**The minimum optical phonon frequency of LiAuF6 (R-3) as a function of biaxial strain in the (0001) plane: locating the target**

For LiAuF6 (R-3), we are looking for the biaxial strain in the (0001) plane that gives a minimum optical phonon frequency of 127.79 cm⁻¹ within 0.50 cm⁻¹. Each run is an r2SCAN calculation in the unnamed code. Only -1.6, -0.8, 0, +0.8 and +1.6 % are open to us as settings for the runs.

Starting from -1.6 %, we get 129.78 cm⁻¹.

A value that is too high from the very end of the range narrows things down to one side. Our next run therefore used -0.8 %, and it returned 127.91 cm⁻¹.

This meets the target of 127.79 cm⁻¹ within the tolerance, and the search is finished.